Out of 14 crystals of three elements, the goal is one with a band gap of 1.464 eV, within 0.200 eV. Candidates are calculated one after another with r2SCAN in VASP.

From earlier calculations we already know the formation energy of each candidate:

| candidate | structure | formation energy (eV/atom) |
|---|---|---|
| SrFe2As2 | I4/mmm | -0.4289 |
| LaCuTe2 | R-3m | -0.9539 |
| Si3Sn2C | P3m1 | 0.3669 |
| VW3Si8 | P2/m | -0.3318 |
| WGeC2 | R3m | 0.5675 |
| SrVO3 | cubic perovskite | -3.0630 |
| Si2CO6 | C222 | -2.2660 |
| LiGaTe2 | I4/mcm | -0.6214 |
| YAlN2 | P3m1 | -1.4591 |
| NbPt2Mo5 | P-4m2 | -0.1729 |
| YAlO3 | Imma | -3.6796 |
| HfWC | P3m1 | -0.5085 |
| Ga2BP3 | I-4m2 | -0.3065 |
| Sn5PbTe6 | C2/m | -0.3021 |

Among crystals of three elements, a higher formation energy has mostly gone together with a smaller band gap in earlier results, and we can use that to pick candidates.

I started with VW3Si8, which gives 0.000 eV.

The result is below the target, so I moved to a crystal with a lower formation energy, namely YAlN2 (-1.4591 eV/atom). That gives 2.219 eV.

Fitting a straight line to the last two results gives a formation energy of about -1.0755 eV/atom. The remaining candidate closest to that is LaCuTe2 (-0.9539 eV/atom), and it comes out at 1.006 eV.

Here is where things stand after three runs: no match. The rule we searched by, together with what the runs gave, puts the formation energy of the wanted crystal somewhere from -1.4591 eV/atom to -0.9539 eV/atom. None of the remaining untried candidates sits in that range. Of everything computed, LaCuTe2 came nearest, with 1.006 eV.